The question is which pressure brings the mean nearest-neighbour distance of ZrHf4N5 (R-3m) to 2.236 Å, with a tolerance of 0.001 Å. It is answered with PET-OMat-S calculations in UPET. The available settings are limited to 0, 3, 6 and 9 GPa.

The first run, at 6 GPa, gives 2.243 Å.

The next run uses 9 GPa and gives 2.236 Å. It was chosen because the value so far is too high and pressure usually brings the atoms closer together.

The result lies close enough to the target of 2.236 Å, so no further run is needed.